Share of Zn replaced by Mg and the effective hole mass of Zn4Cd4Te5Se3 (Pm)

Calculations with r2SCAN in GPAW show at which share of Zn replaced by Mg the effective hole mass of Zn4Cd4Te5Se3 (Pm) comes to 0.39 mₑ, within 0.01 mₑ. The calculations can be done at 0, 25, 50, 75 and 100 % only.

First, a run at 100 %. It gives 0.44 mₑ. The search started from an extreme setting. That run gave a value that was too high. All remaining settings therefore lie on one side. The next choice was 50 %, which gave 0.31 mₑ.

A straight line through the last two runs reaches the target at about 81 %. The nearest available setting is 75 %. It gives 0.39 mₑ. This is within the tolerance, and the search ends.